Looking among crystals of three elements for one with the wanted minimum direct gap

Using G0W0@HSE06 in VASP 6.6.1, the minimum direct gap of 9 crystals of three elements is calculated one at a time until one comes to 4.75 eV, within 0.10 eV. Before these calculations, the structures had been relaxed with r2SCAN+rVV10. The table below gives the known mean atomic mass of each candidate.

```
candidate	structure	mean atomic mass (u)
Sn2TeSe	Pmn2_1	111.00
Pb3Te2Se	P-3m1	159.30
SiGe4C3	Pmm2	44.33
Ge3Te2Se	P3m1	92.01
AlBN2	P-6m2	16.45
Ge4Te3Se	Pm	94.04
Bi2Te2S	R-3m	141.04
Pb2TeSe	Pmn2_1	155.24
GaBN2	P-6m2	27.14
```

The choice was guided by earlier results for crystals of three elements, where those with a higher mean atomic mass mostly had a smaller minimum direct gap.

I started with Pb3Te2Se, which gave 1.13 eV. Too low, so the search moved to a lower mean atomic mass. The next candidate, GaBN2 with 27.14 u, gave 3.66 eV. That is too low, so the next candidate has a lower mean atomic mass: AlBN2, with 16.45 u. It gave 4.71 eV. That matches the target of 4.75 eV within the tolerance, so this is the crystal I was looking for. It took three runs to find it.